Searching films with (001) faces that contain nitrogen for a given density of states near the Fermi level

The question is which of these 11 films with (001) faces that contain nitrogen has a density of states near the Fermi level of 0.7 states/eV per atom, within 0.1 states/eV per atom. The density of states near the Fermi level is calculated with PBEsol in the unnamed code, one candidate at a time.

Earlier calculations already provide the mean nearest-neighbour distance of all candidates:

```
candidate      crystal structure                     film  mean nearest-neighbour distance (Å)
HfN(001)               rock salt                    9.0 Å                               2.1779
ZrN(001)               rock salt                   20.5 Å                               2.2431
ThN(001)               rock salt                   12.8 Å                               2.4905
Th3Y2N5(001)                   –   13 Å, Y at the surface                               2.3603
Ti2CrN3(001)                Immm                    4.4 Å                               2.0236
ZrTi4N5(001)                I4/m                    8.6 Å                               2.0319
Th3La2N5(001)                  –  13 Å, La at the surface                               2.4424
ScN(001)               rock salt                   13.4 Å                               2.1913
HfTi4N4(001)                I4/m                    8.4 Å                               2.0380
Hf3CN2(001)                 Immm                    4.8 Å                               2.2125
Ti2N(001)                 rutile                    6.0 Å                               1.9653
```

For films with (001) faces that contain nitrogen, earlier results link a larger mean nearest-neighbour distance to a lower density of states near the Fermi level in most cases. This is used to pick the next candidate.

1. The search begins with Th3La2N5(001), which gives 0.3 states/eV per atom.
2. That is too low, so the next pick has a smaller mean nearest-neighbour distance: HfN(001), with 2.1779 Å. It gives 0.4 states/eV per atom.
3. To bring the value up, the next candidate has a smaller mean nearest-neighbour distance: Ti2N(001) (1.9653 Å). The result is 1.1 states/eV per atom.
4. Linearly, the last two results point to a mean nearest-neighbour distance near 2.0868 Å. The next candidate is HfTi4N4(001), whose mean nearest-neighbour distance of 2.0380 Å is nearest, and it gives 0.4 states/eV per atom.
5. The straight line through the two most recent results crosses the target at a mean nearest-neighbour distance of about 2.0068 Å. Ti2CrN3(001), at 2.0236 Å, is the closest candidate left and gives 0.7 states/eV per atom.

That is within the tolerance, so this crystal is the one being looked for.